This study searches 8 crystals of space group Pnma for a minimum direct gap of 4.199 eV within 0.100 eV. Each candidate is evaluated in turn with WC as implemented in GPAW. The geometries used here were obtained from earlier relaxations with PBEsol. Known values of the mean atomic mass for all candidates are summarised as follows.

| candidate | mean atomic mass (u) |
|---|---|
| SrHfO3 | 63 |
| ZrO2 | 41 |
| SiO2 | 20 |
| NaMgF3 | 21 |
| Bi2Se3 | 131 |
| PbCl2 | 93 |
| HfO2 | 70 |
| TiO2 | 27 |

Among crystals of space group Pnma, previous calculations show that a higher mean atomic mass generally accompanies a smaller minimum direct gap. The selection is informed by this correlation.

1. The first candidate, SiO2, gives a minimum direct gap of 5.753 eV.
2. With the value too high, a higher mean atomic mass is sought, and SrHfO3 (63 u) is selected. It returns 4.198 eV.

This crystal therefore meets the criterion of 4.199 eV, and the search concludes after two runs.